The aim was to find the share of Al replaced by Ga at which the lattice parameter a of ScAl2 (cubic Laves) reached 7.460 Å within 0.005 Å. This was determined from r2SCAN calculations in the unnamed plane-wave code. The grid of settings comprised 0, 25, 50, 75 and 100 % only.

A first calculation was made at 0 % and gave 7.556 Å. The starting run was made at the end of the available range, and its value was too high. Only settings on one side were left, and 50 % was tried next. It gave 7.484 Å.

A linear estimate from the last two runs placed the target near 67 %, so the next run was made at 75 %, the closest available setting. It gave 7.463 Å. This lay close enough to the target of 7.460 Å, and the search stopped after three runs.